Which of 10 crystals that contain carbon has a net spin moment per atom of 1.4 μB, within 0.1 μB? Candidates are calculated one at a time with PBE+U in VASP 6.6.1. Volumes per atom for each candidate, from earlier calculations:

```
candidate            volume per atom (Å³)
CaMnCO5 (Cm)                         13.6
Sr5Mn4CO13 (Pm)                      13.3
Eu4Cu4Pd8C (P4/mmm)                  17.7
Eu3Co11C4 (P6/mmm)                   12.0
Gd3Ni13C2 (P6/mmm)                   12.9
Li23Gd6C (Fm-3m)                     22.5
LiMnCO4 (Pnma)                       11.9
Li3Eu2NbC4 (C2/c)                    14.9
Gd3Ru8B2C4 (Fmmm)                    13.3
EuAlRe2C (Cmcm)                      17.0
```

Among crystals that contain carbon, a larger volume per atom has mostly gone with a larger net spin moment per atom in earlier results, so the choice is made with that in mind. Sr5Mn4CO13 is calculated first and gives 0.7 μB. Below target, so the next pick is EuAlRe2C, whose volume per atom, 17.0 Å³, is larger. Result: 1.4 μB. That matches the target within tolerance, and the search ends with this crystal.